# Finding the pressure at which WSnO5 (I4mm) reaches a chosen density

For WSnO5 (I4mm), we look for the pressure that brings the density to 5.571 g/cm³, allowing a tolerance of 0.030 g/cm³. Each run is a calculation with LDA in the unnamed plane-wave code. We should keep in mind that runs can only be made at the following settings: 0, 3, 6 and 12 GPa.

The first run, at 0 GPa, gives 4.989 g/cm³. The value so far is too low. Since pressure raises the density, the next setting should lie on the side this indicates, and so we take 6 GPa, which gives 5.253 g/cm³. A straight line through the last two runs reaches the target at about 13.2 GPa. The nearest available setting is 12 GPa, and it gives 5.587 g/cm³. This result is within the tolerance, so the search is finished.